This section shows how the biaxial strain in its plane needed for a mean nearest-neighbour distance of 2.512 Å in TaNbPdSe6 (single layer) can be found by calculation. We accept a deviation of 0.001 Å and use LDA in VASP. It should be kept in mind that runs are possible at 0, +1.2, +2.4 and +4.8 % and at no other settings.

A first calculation is made at 0 %. The result is 2.502 Å. The value so far is too low. We know that stretching a crystal usually moves its atoms apart, so the next setting to try is +1.2 %. It gives 2.507 Å. If we draw a straight line through the last two runs, it meets the target at roughly +2.4 %. We therefore take the nearest available setting, +2.4 %, and obtain 2.513 Å. The result, 2.513 Å at +2.4 %, is close enough to 2.512 Å, and the search ends here after three runs.